Search among 12 single layers for an ionisation energy of 6.36 eV, within 0.10 eV. Method: PBE in CP2K 2026.2, one candidate per run. All crystal structures come from a prior relaxation with PBE+D3(BJ).

Band gap from earlier calculations, by candidate:

\begin{tabular}{lr}
\hline
candidate & band gap (eV) \\
\hline
NaNbCl6 & 2.244 \\
TaWS4 & 0.000 \\
ZrHfSe4 & 0.423 \\
WMoS4 & 1.799 \\
HfSn2S6 & 1.026 \\
WMoSe4 & 1.548 \\
Hf2TiSnS8 & 0.668 \\
PtS2 & 1.819 \\
WMoO4 & 1.166 \\
Hf3TiS8 & 0.728 \\
ZrSe3 & 0.288 \\
Nb2O5 & 2.832 \\
\hline
\end{tabular}

Guide for the choice: in earlier results on single layers, those with a larger band gap mostly had a higher ionisation energy.

Starting with WMoSe4, the calculation gives 5.20 eV. The value is too low. NaNbCl6, with a larger band gap of 2.244 eV, comes next and gives 7.64 eV. A straight line through the last two results puts the target at a band gap of about 1.879 eV. Nearest among those left: PtS2 (1.819 eV), giving 6.27 eV. This crystal satisfies the search for 6.36 eV. Total: three runs.